At which pressure does the lattice parameter c of Cu2PI (P-6m2) reach 17.502 Å, within 0.050 Å? Calculations with PBE+D3(BJ) in GPAW answer this. Settings other than 0, 1.5, 3 and 6 GPa are not available.

The first run, at 0 GPa, gives 18.585 Å. With the value too high and given that pressure usually shortens the lattice parameters, the next run uses 3 GPa. It gives 17.936 Å. A linear estimate from the last two runs puts the target near 5.0 GPa. The closest setting available is 6 GPa, which gives 17.530 Å. The result is within the tolerance, so the search stops here, after three runs.